# Determination of the pressure at which Hf2WSiC4 (P3m1) attains a prescribed volume per atom

The following question is considered: at which pressure is a volume per atom of 13.390 Å³ obtained for Hf2WSiC4 (P3m1), within 0.020 Å³? It is answered by calculations with PBEsol in VASP 6.6.1. The settings open to calculation are restricted to 0, 2, 4 and 6 GPa.

At 0 GPa, the first run yields 13.523 Å³. The value obtained so far is too high. Since pressure lowers the volume per atom, the next run is made at 2 GPa, which gives 13.382 Å³. The search therefore ends at 2 GPa, whose value of 13.382 Å³ satisfies the target of 13.390 Å³.